For BaO (rock salt), we search for the thickness of a film with (001) faces that gives a band gap of 1.954 eV, within 0.007 eV, using PBE as implemented in GPAW. We use crystal structures that were previously relaxed with PBEsol. We compute this quantity only at 8.4, 11.2, 14 and 16.8 Å.

A first calculation at 14 Å gives 2.080 eV. This is too high, and a single run does not show which way to go, so we add a second run at 16.8 Å, which gives 2.093 eV. Going to the other side, to 11.2 Å, gives 2.018 eV, as the previous step moved the wrong way. This moves toward the target without reaching it. A further step to 8.4 Å gives 1.958 eV. With this value inside the tolerance around the target of 1.954 eV, the search concludes.